At which strain along [001] under uniaxial stress does the transverse strain of Tl2BiSb (P4/mmm) come to 0.346 %, within 0.070 %? Calculations with LDA in CP2K are used to answer this. Only the settings -2, -1, +1 and +2 % were available for the runs.

The first run, at +1 %, gives -0.344 %. With the value too low, the choice of the next setting follows from the fact that a crystal that is stretched in one direction usually shrinks across it. It is -1 %, with a result of 0.335 %. That result lies close enough to 0.346 %, so no further run is needed.